### Determination of the biaxial strain in the (110) plane at which BaTiO3 (cubic perovskite) attains a specified density

The question considered is which biaxial strain in the (110) plane brings the density of BaTiO3 (cubic perovskite) to 6.40 g/cm³, with a tolerance of 0.03 g/cm³. It is answered by PBEsol calculations in VASP. Calculations are available only at the following settings: -3, -1.5, 0, +1.5 and +3 %.

At 0 %, the initial calculation yields 6.11 g/cm³. As stretching a crystal usually lowers its density, and the value obtained so far was too low, the search continued with -3 %. The result was 6.38 g/cm³. The result is close enough to 6.40 g/cm³, so no further runs are needed. The search took two runs.